# A search over the biaxial strain in the (001) plane for a chosen density of ZrHfTi2Se8 (Pmm2)

We determine, through calculations with PBEsol in the unnamed plane-wave code, the biaxial strain in the (001) plane at which the density of ZrHfTi2Se8 (Pmm2) equals 5.97 g/cm³ within 0.02 g/cm³. Because the runs could be performed only at -2, -1, 0, +1 and +2 %, the search for the wanted value is restricted to these settings.

The search opens with a run at 0 %, which gives 5.90 g/cm³. The value so far was too low. Because stretching a crystal usually lowers its density, the next run used -1 %, which gave 5.98 g/cm³. With 5.98 g/cm³ at -1 %, the target of 5.97 g/cm³ is met, and the search ends after two runs.